# Finding the thickness of a film with (110) faces that gives BN (zinc blende) the wanted mean nearest-neighbour distance

The question here is at which thickness of a film with (110) faces the mean nearest-neighbour distance of BN (zinc blende) reaches 1.5394 Å, within 0.0030 Å. Calculations with PBE in GPAW are used to answer it. Runs are possible at 5.1, 9, 12.8 and 16.7 Å and at no other setting.

Starting at 5.1 Å, the calculation gives 1.4862 Å. The starting setting sat at the edge of what is available, and the value it produced is too low. That leaves only settings on one side. Running 9 Å next gives 1.5262 Å. That step was in the right direction but too short. We go further, to 12.8 Å, which gives 1.5374 Å. This is within the tolerance, so the search ends here after three runs.

The following table gives each run in turn, in the same order as the calculations were done.

| thickness (Å) | mean nearest-neighbour distance (Å) |
|---|---|
| 5.1 | 1.4862 |
| 9 | 1.5262 |
| 12.8 | 1.5374 |